KAg2PS4 (I-42m): setting the lattice parameter c by pressure

Our goal here: a lattice parameter c of 7.38 Å for KAg2PS4 (I-42m), within 0.04 Å, by choosing the right pressure. All runs are done with PBEsol in ABINIT. The settings we are able to run are 0, 2, 4 and 6 GPa, and no others.

We start at 0 GPa and get 8.29 Å. The result so far is too high. Since pressure usually shortens the lattice parameters, the next run uses 4 GPa, which gives 7.64 Å.

A linear estimate from the last two runs points to about 5.6 GPa. We take 6 GPa, the closest available setting, and get 7.39 Å. This value is close enough to the target, and we stop after three runs.

The table below lists every run described above, in the order in which it was made.

| pressure (GPa) | c (Å) |
|---|---|
| 0 | 8.29 |
| 4 | 7.64 |
| 6 | 7.39 |